Among 12 crystals that contain scandium, a crystal with a mean nearest-neighbour distance within 0.02 Å of 2.14 Å is sought. Each candidate is calculated in turn with PET-MAD-S 1.6, using UPET 0.3.1. Each candidate's mean atomic mass is known beforehand and is given here.

| candidate | structure | mean atomic mass (u) |
|---|---|---|
| RbScTi2O6 | I-42m | 32.22 |
| ScGaN2 | P2/m | 35.67 |
| YSc2InN4 | P2/m | 43.71 |
| Sc3InC | Pm-3m | 52.34 |
| Sc4AlN5 | I4/mmm | 27.68 |
| ScAl8Cu4 | I4/mmm | 39.62 |
| Sc3AlN | Pm-3m | 35.17 |
| Sc2GaN3 | P6_3/mmc | 33.61 |
| Na2ScCuF6 | Fm-3m | 26.85 |
| LiScSeS | P3m1 | 40.73 |
| MgScAg2 | P4/mmm | 71.25 |
| Sc3GaIn2N6 | Cm | 43.19 |

Earlier results for crystals that contain scandium show that those with a higher mean atomic mass mostly have a larger mean nearest-neighbour distance. This trend guides the choice of candidates.

Starting with Sc2GaN3, the result is 2.09 Å. This is too low, so a crystal with a higher mean atomic mass is next: ScGaN2, with a mean atomic mass of 35.67 u. It gives 2.14 Å. This crystal satisfies the tolerance and is the one looked for, and the search concludes after two runs.